Dependence of the density of Ni3S2 (R32) on biaxial strain in the (0001) plane

This section determines the biaxial strain in the (0001) plane at which the density of Ni3S2 (R32) equals 6.129 g/cm³ to within 0.020 g/cm³, using rev-vdW-DF2 calculations in VASP. Calculations can be carried out only at -3, -1.5, 0, +1.5 and +3 %.

Starting at 0 %, the calculation returns 6.024 g/cm³. The current value is too low. It is known that stretching a crystal usually lowers its density. The search therefore moves to −1.5 %, which yields 6.141 g/cm³. This value meets the target of 6.129 g/cm³ within the tolerance, and no further run is needed.